Using PBEsol in the unnamed plane-wave code, I searched for the biaxial strain in the (001) plane at which Y2ScInN4 (Cm) has a strain normal to the plane of −0.806 %, with a tolerance of 0.200 %. The calculations were limited to the settings -2, -1, +1 and +2 %. Any answer therefore refers to one of these values rather than to a point in between.

The search began with a run at −1 %, giving 0.778 %.

It is known that a crystal that is stretched in a plane usually gets thinner across it. As the result up to this point was too high, this pointed towards +2 %, which gave −1.598 %.

A linear estimate from the last two runs puts the target at roughly +1.0 %, so the next run was at +1 %, the closest setting available. It gives −0.777 %.

This is within the tolerance, so the search ended here.